Which of 12 crystals of space group R3 has a band gap of 2.04 eV, to within 0.08 eV? To answer this, the band gap is calculated for individual candidates in turn, using PBE in CP2K. The table below lists the known mean atomic mass for each candidate.

```
candidate   mean atomic mass (u)
HfTiInCuO6                 50.07
BaZrFe2O6                  43.62
CsNiP3O9                   30.61
Ni4Si3Ge                   48.96
Cd2GeSnO6                  51.22
Hf6W6BiSb3                171.77
BaHfFe2O6                  52.35
SiGe7                      67.06
Ti2MnZnO6                  31.20
BaTiFe2O6                  39.29
Na3VH6O7                   14.00
Li2MoSnO6                  32.45
```

Among crystals of space group R3, a higher mean atomic mass has in earlier results mostly gone with a smaller band gap. The choice of candidates is guided accordingly.

For HfTiInCuO6, the first candidate, the calculated band gap is 1.11 eV. With the result too low, a candidate with a lower mean atomic mass is selected, namely Na3VH6O7 at 14.00 u. It yields 3.91 eV. Drawing a straight line through the two most recent results gives a mean atomic mass of roughly 38.09 u. Among those left, BaTiFe2O6 (39.29 u) is nearest and yields 0.93 eV. The linear estimate based on the last two results corresponds to a mean atomic mass of approximately 29.87 u. The next candidate is therefore CsNiP3O9, with 30.61 u, which gives 1.98 eV. The crystal sought has thus been found after four runs.